Tuning the lattice parameter a of ThMnSe3 (Cmcm) by share of Se replaced by P

The aim here is to find the share of Se replaced by P at which ThMnSe3 (Cmcm) has a lattice parameter a of 3.926 Å, to within 0.003 Å. The runs were done with PBEsol in the unnamed code. Calculations are available only at the following settings: 0, 5.56, 8.33 and 16.67 %.

A first calculation at 8.33 % yields 3.976 Å. The result lies above the target. To learn which way to move, a second run was made at 16.67 %, and it gives 3.925 Å. The search is finished: the result lies within the tolerance, reached in two runs.